**Finding a crystal with a target longitudinal speed of sound among crystals that contain indium**

The question here is which of 9 crystals that contain indium has a longitudinal speed of sound of 2.861 km/s, within 0.100 km/s. The longitudinal speed of sound was calculated with WC in SIESTA, for one candidate at a time.

The table below lists the mean atomic mass of each candidate, which is already known.

| candidate | structure | mean atomic mass (u) |
|---|---|---|
| Al2GaInSe6 | R3 | 71.23 |
| InAgSe2 | R-3m | 95.16 |
| InN | zinc blende | 64.41 |
| InSb | zinc blende | 118.29 |
| GaInHgTe4 | I-4 | 127.93 |
| BaIn3 | Cu3Au type | 120.45 |
| InP | wurtzite | 72.90 |
| AlInS3 | R3c | 47.60 |
| Al3InP4 | P-43m | 39.96 |

For crystals that contain indium, earlier results indicate that the longitudinal speed of sound is mostly lower where the mean atomic mass is higher. The choice of candidates follows this trend. The search begins with BaIn3. Its longitudinal speed of sound is 3.035 km/s. The value lies above the target. A crystal with a higher mean atomic mass is therefore next: GaInHgTe4, whose mean atomic mass is 127.93 u. It gives 2.852 km/s. The search is complete: this is the crystal being looked for.